For Sn4Se3S5 (P3m1), the biaxial strain in the (0001) plane is sought at which the volume per atom comes to 24.101 Å³ within 0.040 Å³. The runs use MACE-MPA-0+D3(BJ) in MACE 0.3.16. Calculations are available only at the following settings: 0, +0.8, +1.6 and +2.4 %.

Starting at +2.4 %, the value comes out as 24.343 Å³.

Because stretching a crystal usually gives it more volume and the value so far is too high, +1.6 % is the setting to try next. It gives 24.081 Å³. With this value inside the tolerance, the search is complete after two runs.